# Solution: a crystal among crystals of space group Cm with a set transverse speed of sound

Among 12 crystals of space group Cm, we look for one with a transverse speed of sound within 0.10 km/s of 2.21 km/s. Calculations with PBEsol in VASP 6.6.1 are run for one candidate at a time.

The table below lists the volume per atom of every candidate, taken from earlier calculations.

| candidate | volume per atom (Å³) |
|---|---|
| CaMg2CdO4 | 14.3 |
| AlGaIn4N6 | 13.8 |
| Ga5Sb4As | 27.3 |
| Mg6BiAs3 | 22.8 |
| AlInB3N5 | 8.2 |
| CaMg2ZnCd2Se6 | 27.5 |
| CaMg2CdSe4 | 28.6 |
| CaMg2CdS4 | 24.9 |
| Sc2TiSiO7 | 12.2 |
| Al2GaSb2As | 27.0 |
| NbIn2SbO8 | 14.3 |
| CaMg2CdTe4 | 35.9 |

Earlier results for crystals of space group Cm show that those with a larger volume per atom mostly have a lower transverse speed of sound. This guides the choice.

1. First, AlInB3N5 is calculated. The result is 5.62 km/s.
2. The result is above the target. We therefore turn to a crystal with a larger volume per atom, namely CaMg2CdSe4 (28.6 Å³), and obtain 1.56 km/s.
3. From a straight line through the two latest results, we expect the target near a volume per atom of 25.3 Å³. The nearest remaining candidate is CaMg2CdS4, with 24.9 Å³, which gives 2.04 km/s.
4. A linear estimate based on the last two results points to a volume per atom of about 23.6 Å³. We take Mg6BiAs3, whose volume per atom of 22.8 Å³ is closest among those left, and get 2.17 km/s.

This is the crystal we were looking for, so the search ends here.